The aim is to find the strain along [001] under uniaxial stress at which AgSbS2 (C2/c) has a transverse strain of 0.31 %, to within 0.06 %. Calculations were performed with r2SCAN using VASP 6.6.1. Results exist for the settings -1.5, -0.75, +0.75 and +1.5 % only. Intermediate settings were not computed.

The first run, at -1.5 %, gives 0.59 %.

As a crystal that is stretched in one direction usually shrinks across it, and the value obtained so far was too high, the search continued with -0.75 %. The result was 0.28 %. This is within the tolerance, and the search ends here.